Biaxial strain in the (11-20) plane as a control on the density of VInC2 (R3m)

At which biaxial strain in the (11-20) plane does the density of VInC2 (R3m) reach 5.36 g/cm³, within 0.01 g/cm³? We answer this with PBE calculations in CP2K. The calculations can be set up for the following settings and no others: 0, +1.5, +3 and +4.5 %.

We start at +4.5 % and obtain 5.26 g/cm³. It is known that stretching a crystal usually lowers its density. The value so far is too low, so the next run uses +3 %, with a result of 5.36 g/cm³. The target is reached at +3 %, with 5.36 g/cm³. This took two runs.